At which biaxial strain in the (0001) plane does the minimum direct gap of WMo3Se4S4 (P3m1) reach 1.22 eV, within 0.03 eV? To answer this, calculations with PBE+D3(BJ) in VASP are run at several settings. Runs can be made at -2.4, -1.2, 0, +1.2 and +2.4 %, but not at values in between or beyond these.

At 0 %, the initial run gives a value of 1.33 eV. The value so far lies above the target. Since one run cannot show the direction to go, we try +1.2 % next and obtain 1.20 eV. With this result inside the tolerance, the search stops, having taken two runs in total.